This search concerns WMoSe2S2 (P3m1). We want the strain along [11-20] under uniaxial stress at which its volume per atom is 18.13 Å³, within 0.02 Å³. All runs use LDA in SIESTA. Only the settings -1, 0, +1 and +2 % can be used for the runs.

The first run is at 0 %. It gives 18.24 Å³.

The current value is too high. Because stretching a crystal usually gives it more volume, the next setting is -1 %. This run gives 18.13 Å³. The result is within the tolerance. The search is done.